# Screening crystals of two elements for a specified minimum direct gap

Of 13 crystals of two elements, which reaches a minimum direct gap of 2.99 eV, within 0.20 eV? Calculations with LDA in ABINIT answer this, one candidate at a time. Structures were relaxed beforehand with PBEsol.

For all candidates the mean atomic mass is known and listed below.

<table>
<tr><th>candidate</th><th>structure</th><th>mean atomic mass (u)</th></tr>
<tr><td>Si7Ge</td><td>Amm2</td><td>33.65</td></tr>
<tr><td>BeSe</td><td>wurtzite</td><td>43.99</td></tr>
<tr><td>PtS</td><td>P4_2/mmc</td><td>113.57</td></tr>
<tr><td>CsH</td><td>rock salt</td><td>66.96</td></tr>
<tr><td>SnO2</td><td>P6_422</td><td>50.24</td></tr>
<tr><td>BeO</td><td>wurtzite</td><td>12.51</td></tr>
<tr><td>YN</td><td>P4/nmm</td><td>51.46</td></tr>
<tr><td>Ga2O3</td><td>R-3c</td><td>37.49</td></tr>
<tr><td>Si9Ge</td><td>I-4</td><td>32.54</td></tr>
<tr><td>SnC</td><td>P6_3mc</td><td>65.36</td></tr>
<tr><td>ScF3</td><td>R-3c</td><td>25.49</td></tr>
<tr><td>Al4C3</td><td>R-3m</td><td>20.57</td></tr>
<tr><td>SiO2</td><td>P3_221</td><td>20.03</td></tr>
</table>

Earlier results for crystals of two elements show that a higher mean atomic mass mostly goes with a smaller minimum direct gap. This guides the choice of candidates.

1. Starting with SiO2 gives a minimum direct gap of 5.92 eV.
2. The value lies above the target, so YN is chosen for its higher mean atomic mass, 51.46 u. It yields 1.36 eV.
3. The last two results, joined by a straight line, suggest a mean atomic mass of about 40.23 u. The nearest candidate still available is Ga2O3 at 37.49 u. It gives 3.01 eV.

This meets the target within the tolerance, so the search ends here with this crystal.